Using pressure to steer BaSnSO2 (P4/mmm) toward a chosen mean nearest-neighbour distance

Target: a mean nearest-neighbour distance of 2.37 Å for BaSnSO2 (P4/mmm), with a tolerance of 0.01 Å. The setting to vary is the pressure, and the calculations use r2SCAN in the unnamed plane-wave code. Only the settings 0, 2.5, 5 and 10 GPa are available, so the search is limited to these values.

First setting: 10 GPa. Result: 2.31 Å. Because pressure usually brings the atoms closer together and the current value is too low, the next setting to try is 2.5 GPa. This yields 2.35 Å.

A straight line through the last two runs reaches the target at about -1.2 GPa. The nearest available setting is 0 GPa, which gives 2.37 Å. The result matches the target within the tolerance, so we stop here.